I search 11 crystals that contain indium for an effective electron mass of 0.19 mₑ, allowing 0.01 mₑ. One candidate at a time, I compute the effective electron mass with r2SCAN in VASP. From earlier calculations, the candidates have the following band gaps.

<table>
<tr><th>candidate</th><th>structure</th><th>band gap (eV)</th></tr>
<tr><td>LaAl2InO6</td><td>R32</td><td>2.46</td></tr>
<tr><td>Ga4InAs5</td><td>I-4</td><td>0.72</td></tr>
<tr><td>In2BN3</td><td>P6_3mc</td><td>0.68</td></tr>
<tr><td>InBN2</td><td>P3m1</td><td>1.19</td></tr>
<tr><td>YAlInN3</td><td>Imm2</td><td>1.85</td></tr>
<tr><td>InCuW2O8</td><td>C2/c</td><td>0.81</td></tr>
<tr><td>In5As2P3</td><td>R3m</td><td>0.50</td></tr>
<tr><td>AlIn4SbAs4</td><td>Cm</td><td>0.38</td></tr>
<tr><td>ScIn3N4</td><td>Pm</td><td>1.04</td></tr>
<tr><td>Y2GaInS6</td><td>P-6m2</td><td>0.69</td></tr>
<tr><td>AlInO3</td><td>I4/mcm</td><td>1.35</td></tr>
</table>

I choose using a trend from earlier results for crystals that contain indium: where the band gap is larger, the effective electron mass is mostly larger as well. I start with AlInO3, whose effective electron mass comes out as 0.25 mₑ. To bring the value down I need a smaller band gap, so I calculate ScIn3N4 (1.04 eV) and find 0.16 mₑ. I draw a straight line through the last two results. It meets the target at a band gap near 1.14 eV, so I take InBN2, with 1.19 eV, and get 0.20 mₑ. With this I have found the crystal for the target of 0.19 mₑ after three runs.